The task is to find the biaxial strain in the (10-10) plane that gives Zr4C3N (R-3m) an in-plane stress of 4.347 GPa within 0.800 GPa. Each run is a PBE calculation in VASP 6.6.1. We can run the calculations at -1.6, -0.8, +0.8 and +1.6 % and at no other setting.

At +1.6 %, the first calculation gives 7.589 GPa.

So far the value is too high. The next setting follows from the fact that more stretching needs more tensile stress, which points to +0.8 %. Its result is 3.925 GPa.

With this result inside the tolerance, the search is complete after two runs.